Which of 12 films that contain tantalum has a density of states near the Fermi level of 0.564 states/eV per atom, within 0.020 states/eV per atom? The density of states near the Fermi level is calculated with PBEsol in the unnamed code, one candidate at a time.

For each candidate, the mean nearest-neighbour distance is known from earlier calculations:

```
candidate,crystal structure,film,mean nearest-neighbour distance (Å)
TiTa2NbO8(010),Imm2,3.4 Å,1.9491
TaWMo(100),I4mm,9.5 Å,2.6495
Ta3WMo2(010),Amm2,8.0 Å,2.5881
TaMoO4(100),Cmmm,10.4 Å,1.9598
TaWMoP3(010),Amm2,4.9 Å,2.4415
ZrTa4C5(100),C2/m,4.6 Å,2.0419
Ta2Mo2AsP3(010),Cm,5.0 Å,2.4205
HfTaC2(11-20),R-3m,9.6 Å,2.1640
TaPd8(100),I4/mmm,16.5 Å,2.6923
TaV2MoC4(010),C2/m,7.5 Å,2.0463
ZrTaCu(100),I4mm,5.8 Å,2.6388
Ta2CN(100),Imm2,6.0 Å,2.0937
```

Earlier results for films that contain tantalum show that those with a larger mean nearest-neighbour distance mostly have a higher density of states near the Fermi level. This trend guides the choice of candidates, and it applies only to films that contain tantalum. TaPd8(100) comes first and gives 0.912 states/eV per atom. The next candidate, Ta2Mo2AsP3(010), has a smaller mean nearest-neighbour distance of 2.4205 Å and gives 0.838 states/eV per atom. Too high: the search moves to a smaller mean nearest-neighbour distance, choosing Ta2CN(100) (2.0937 Å). The result is 0.639 states/eV per atom. Linear estimate: a mean nearest-neighbour distance of about 1.9705 Å. The nearest remaining candidate, TaMoO4(100) (1.9598 Å), gives 0.454 states/eV per atom. The last two results, joined by a straight line, point to a mean nearest-neighbour distance of about 2.0394 Å. Of the remaining crystals, ZrTa4C5(100) (2.0419 Å) is nearest, with 0.583 states/eV per atom. The value lies within the tolerance, so this crystal is the answer to the search.